Searching crystals that contain lead for a chosen maximum zone-centre phonon frequency without LO shift

We have 15 crystals that contain lead. We want one whose maximum zone-centre phonon frequency without LO shift is 157.6 cm⁻¹, give or take 30.0 cm⁻¹. Candidates are calculated one by one with MACE-MPA-0 in MACE 0.3.16. The known values of mean atomic mass for the candidates are as follows.

| candidate | structure | mean atomic mass (u) |
|---|---|---|
| Sr2RuPbO6 | P4/mmm | 58 |
| Ag2Pb | P6/mmm | 141 |
| Mg2Pb3As3 | P4mm | 112 |
| TiSnPbC | Pmm2 | 96 |
| ZrHfSnPbO6 | F-43m | 69 |
| SiPb2O4 | I4/mmm | 72 |
| NaLaPb2O6 | P4/mmm | 67 |
| CaPbSe2 | R-3m | 101 |
| Li2PbO3 | Cmc2_1 | 45 |
| TiCu2PbO4 | I-4m2 | 56 |
| Ca2ZrPbO6 | Fm-3m | 47 |
| CdPbSe2 | P3m1 | 119 |
| Li2MgPbAsPO8 | P3 | 34 |
| BaPb2 | CdI2 type | 184 |
| CaZrSnPbO6 | F-43m | 55 |

Earlier work on crystals that contain lead helps here. In those crystals, the maximum zone-centre phonon frequency without LO shift mostly falls as the mean atomic mass rises. So we pick candidates accordingly. We begin with Ca2ZrPbO6. It gives 795.0 cm⁻¹. This is above the target. Next comes CdPbSe2, whose mean atomic mass is higher: 119 u. It gives 154.1 cm⁻¹. The search ends here. This crystal is the one.